### Screening crystals that contain potassium for a set longitudinal speed of sound

We search 14 crystals that contain potassium for a longitudinal speed of sound of 5.803 km/s, allowing 0.100 km/s either way. One candidate at a time, the longitudinal speed of sound is calculated with PBE in VASP 6.6.1. Earlier calculations provide the mean nearest-neighbour distance of every candidate, as listed here.

| candidate | structure | mean nearest-neighbour distance (Å) |
|---|---|---|
| K2NaAlAs2 | Ibam | 2.894 |
| CsK3Br4 | Im-3m | 3.597 |
| CsKI2 | P-3m1 | 3.707 |
| RbKHfCl6 | F-43m | 2.723 |
| K2SiF6 | Fm-3m | 1.992 |
| KTiTlF6 | P3m1 | 2.135 |
| KLi2AgF4 | I-4 | 2.047 |
| KPbCl3 | cubic perovskite | 3.081 |
| RbKSn2O3 | R-3m | 2.362 |
| KAuSeO6 | P312 | 1.962 |
| KNa3F4 | Pm-3m | 2.476 |
| K4AgAuBi2 | C2/m | 3.222 |
| KMnS2 | C2/c | 2.470 |
| K2MgZnF6 | Fm-3m | 2.197 |

When choosing among crystals that contain potassium, it helps that a larger mean nearest-neighbour distance has mostly gone with a lower longitudinal speed of sound in earlier results for such crystals. We let this guide the search.

Our first calculation is for KNa3F4, with a result of 5.304 km/s.

The result is below the target. We therefore move to a smaller mean nearest-neighbour distance and try K2MgZnF6 (2.197 Å), which gives 5.857 km/s.

That makes this crystal the one we wanted, and the search is done.